Choosing the shear strain between [001] and [010] for a desired mean nearest-neighbour distance in GaAl3As4 (Cm)

This section determines the shear strain between [001] and [010] for which GaAl3As4 (Cm) attains a mean nearest-neighbour distance of 2.4344 Å, to within 0.0005 Å, using LDA calculations in VASP. Only the settings 0, +1.5, +3 and +4.5 % are available for the runs.

The initial run is made at 0 % and gives 2.4369 Å. The search began at one of the two extreme settings, and the value obtained there was too high. This leaves only the settings on a single side as options, and +3 % was run next. It gave 2.4302 Å. By a linear estimate from the two most recent runs, the target lies at about +1.1 %. The calculation at the nearest available setting, +1.5 %, gives 2.4341 Å. This is close enough to the target to end the search, which took three runs in total.